At what biaxial strain in the (001) plane does the volume per atom of In4SeS3 (P1) come to 23.898 Å³, within a tolerance of 0.050 Å³? Calculations with PBE+D3(BJ) in VASP are used to find out. For this question the available runs cover -1.5, -0.75, 0, +0.75 and +1.5 % only.

The opening run is made at -1.5 % and comes out at 23.360 Å³. The value so far is too low, and since stretching a crystal usually gives it more volume, the next setting to try is -0.75 %, which gives 23.621 Å³. A straight line through the last two runs reaches the target at about +0.05 %. The nearest available setting is 0 %, which gives 23.893 Å³. The answer is therefore 0 %, with a value of 23.893 Å³, reached in three runs.